# Search for a target minimum direct gap among crystals of space group P6_3mc

Using HSEsol in VASP, the minimum direct gap of 10 crystals of space group P6_3mc is calculated one candidate at a time until one lies within 0.10 eV of 0.73 eV. Before these calculations, all structures had been relaxed with PBE.

The mean atomic mass of each candidate is already known and is listed below.

```
candidate  mean atomic mass (u)
SnC                       65.36
TiSiC2                    24.99
Zn3Se2S                   64.36
Si2GeC3                   27.47
HgZnTe2                  130.29
ZnS                       48.72
MgHgTe2                  120.02
SiC                       20.05
SiGe3                     61.49
HgCdTe2                  142.05
```

Among crystals of space group P6_3mc, a higher mean atomic mass has mostly gone with a smaller minimum direct gap in earlier results, and the search uses this as a guide. The search begins with HgCdTe2. Its minimum direct gap is 0.36 eV. The result falls short of the target. The next candidate therefore has a lower mean atomic mass: HgZnTe2 (130.29 u), which gives 0.56 eV. From a straight line through the two latest results, the target corresponds to a mean atomic mass of roughly 120.29 u. Among the remaining crystals, MgHgTe2 (120.02 u) is closest. Its result is 0.83 eV. This result lies within the tolerance, so this crystal is the one looked for.